Calculations with PET-OMAD-S, performed in UPET, are used to determine the strain along [001] under uniaxial stress at which BeS (zinc blende) attains a volume per atom of 14.12 Å³, within 0.01 Å³. The admissible settings for a run are limited to -3, -2, -1 and 0 %.

Starting at 0 %, the calculation gives 14.17 Å³. At this stage the result was too high. It is known that stretching a crystal usually gives it more volume. Accordingly, the search moved to -2 %, where the calculated value was 14.06 Å³. A linear estimate from the last two runs places the target near -0.9 %. The closest available setting is -1 %, which gives 14.11 Å³. As this is within the tolerance of the target value, no further runs were made. The search required three runs.